Screening of films that contain germanium with respect to electron affinity

Which of 14 films that contain germanium has an electron affinity of 3.1 eV, within 0.1 eV, was determined by calculating the electron affinity of the candidates one by one with RPBE in VASP. The atomic positions and cell parameters had been optimized with PBE before these calculations were performed. For each candidate, the band gap obtained in earlier calculations is summarized in the table below.

```json
[
  {"candidate": "GeTe(11-20)", "crystal structure": "R3m", "film": "12.7 Å", "band gap (eV)": 0.7},
  {"candidate": "Ge3Sn(11-20)", "crystal structure": "R3m", "film": "10.6 Å, H-capped", "band gap (eV)": 0.5},
  {"candidate": "Si2GeC(100)", "crystal structure": "Pmn2_1", "film": "8.6 Å", "band gap (eV)": 0.4},
  {"candidate": "SiGe(110)", "crystal structure": "zinc blende", "film": "6.0 Å, H-capped", "band gap (eV)": 1.6},
  {"candidate": "BeGeAs2(11-20)", "crystal structure": "R3m", "film": "7.7 Å", "band gap (eV)": 0.3},
  {"candidate": "Ge2BiSbTe5(010)", "crystal structure": "Cm", "film": "12.3 Å", "band gap (eV)": 0.7},
  {"candidate": "Si3Ge(010)", "crystal structure": "P2_1/m", "film": "7.8 Å, H-capped", "band gap (eV)": 1.7},
  {"candidate": "GeSn2C(11-20)", "crystal structure": "R3m", "film": "7.9 Å", "band gap (eV)": 0.2},
  {"candidate": "SiGe2C(11-20)", "crystal structure": "P3m1", "film": "7.2 Å", "band gap (eV)": 0.2},
  {"candidate": "SiGe5(11-20)", "crystal structure": "P3m1", "film": "8.1 Å, H-capped", "band gap (eV)": 1.1},
  {"candidate": "Si5Ge(100)", "crystal structure": "I-4m2", "film": "7.8 Å, H-capped", "band gap (eV)": 1.3},
  {"candidate": "Si3GeSn2(100)", "crystal structure": "Imm2", "film": "8.3 Å, H-capped", "band gap (eV)": 0.8},
  {"candidate": "SiGe2Pb(11-20)", "crystal structure": "R3m", "film": "4.2 Å", "band gap (eV)": 0.4},
  {"candidate": "SiGeO4(001)", "crystal structure": "P2/c", "film": "4.7 Å", "band gap (eV)": 3.6}
]
```

For films that contain germanium, earlier results indicate that the electron affinity is mostly smaller when the band gap is larger. This relation was applied in selecting the candidates. The first candidate was GeTe(11-20), for which an electron affinity of 4.0 eV was obtained. Since the value exceeded the target, Si3Ge(010), with a larger band gap of 1.7 eV, was calculated next, yielding 3.1 eV. Since this result lies within the tolerance, the search was concluded with this crystal.